Adjustment of biaxial strain in the plane normal to [001] to reach a set volume per atom for Nb (bcc)

The aim was to find the biaxial strain in the plane normal to [001] at which the volume per atom of Nb (bcc) reached 16.90 Å³, within 0.03 Å³. This was determined by calculations with LDA in the unnamed plane-wave code. Only the settings -2, -1.5, -1, 0 and +2.5 % were open to calculation.

The first run, at 0 %, gave 17.14 Å³. The result up to this point was too high. Because stretching a crystal usually gives it more volume, the setting was changed to -1 %. This gave 16.98 Å³.

A linear estimate from the last two runs gave about -1.50 %, and the calculation was therefore made at -1.5 %, the nearest setting, yielding 16.89 Å³. The target of 16.90 Å³ was thereby met within the tolerance, and the search ended after three runs.